# Screening crystals of three elements for a target volume per atom

This study searches among 11 crystals of three elements for one with a volume per atom of 15.309 Å³, to within 0.900 Å³, calculating candidates one by one with PBE+D3(BJ) in Quantum ESPRESSO 7.5. The table below gives the known mean atomic mass of every candidate.

```json
[
  {"candidate": "Bi7AsSe4 (P3m1)", "mean atomic mass (u)": 154.47},
  {"candidate": "InTlS3 (R3m)", "mean atomic mass (u)": 83.08},
  {"candidate": "HgIBr (P-4m2)", "mean atomic mass (u)": 135.80},
  {"candidate": "LaAlO3 (cubic perovskite)", "mean atomic mass (u)": 42.78},
  {"candidate": "Zn6SeS5 (P3m1)", "mean atomic mass (u)": 52.63},
  {"candidate": "NaHS (P4/nmm)", "mean atomic mass (u)": 18.69},
  {"candidate": "B5SbN6 (P-6m2)", "mean atomic mass (u)": 21.65},
  {"candidate": "SnPbBr6 (R3)", "mean atomic mass (u)": 100.67},
  {"candidate": "Al4Se3S (P3m1)", "mean atomic mass (u)": 47.11},
  {"candidate": "Sb6Te5Se (P3m1)", "mean atomic mass (u)": 120.63},
  {"candidate": "Zn2NCl (P3m1)", "mean atomic mass (u)": 45.05}
]
```

The search is guided by a trend seen in earlier results for crystals of three elements, where a higher mean atomic mass mostly comes with a larger volume per atom.

We begin with LaAlO3, for which the calculation gives 10.802 Å³. The result lies below the target, so the next choice is InTlS3, with a higher mean atomic mass of 83.08 u. This gives 22.464 Å³. Joining the last two results with a straight line points to a mean atomic mass of about 58.35 u. Among those still untried, Zn6SeS5 (52.63 u) is nearest, and its result is 19.888 Å³. As the result exceeds the target, we turn to a crystal with a lower mean atomic mass, namely Zn2NCl (45.05 u), which yields 16.428 Å³. The search for a crystal with a target of 15.309 Å³ stops here without a result. Judging from the computed values and the guiding rule, such a crystal would need a mean atomic mass between 42.78 u and 45.05 u, and no candidate left to try lies in that interval. The nearest value came from Zn2NCl, which reached 16.428 Å³.